We search 16 crystals that contain tantalum for a formation energy of -0.4673 eV/atom, within 0.1000 eV/atom. The calculations use SCAN in VASP. One candidate is done at a time.

Below is the mean nearest-neighbour distance for each candidate, taken from earlier calculations.

| candidate | structure | mean nearest-neighbour distance (Å) |
|---|---|---|
| TiTaC | P-3m1 | 2.154 |
| TaNbCo6 | P-6m2 | 2.445 |
| TaNbN2 | Imm2 | 2.225 |
| Ta2PbBi2O9 | I4/mmm | 2.103 |
| Ta2Mo3 | C2/m | 2.705 |
| HfTaAl4 | F-43m | 2.720 |
| TaC | P6_3/mmc | 2.129 |
| TaNbC2 | P-6 | 2.149 |
| NaLaTa2O6 | Fm-3m | 2.162 |
| CsLaTa2O6 | Fm-3m | 2.205 |
| Ta2MoO8 | Cmm2 | 1.855 |
| LiTaNbHO6 | R3 | 1.748 |
| TaAu3Te2S2 | Cmm2 | 2.475 |
| TaNbN2 | Pmm2 | 2.214 |
| TaNbC | P-3m1 | 2.192 |
| BaTa2Bi2O9 | I4/mmm | 2.110 |

Among crystals that contain tantalum, earlier results link the two properties. When the mean nearest-neighbour distance is larger, the formation energy is mostly higher. The choice follows this.

1. The first candidate is BaTa2Bi2O9. Its formation energy comes out at -2.5549 eV/atom.
2. Since the result is too low, the next candidate has a larger mean nearest-neighbour distance. This is Ta2Mo3, with 2.705 Å. Its result: -0.1127 eV/atom.
3. The last result is too high. So a crystal with a smaller mean nearest-neighbour distance is next: TaAu3Te2S2, with 2.475 Å. It gives -0.3838 eV/atom.

The result is within the tolerance. The search ends with this crystal.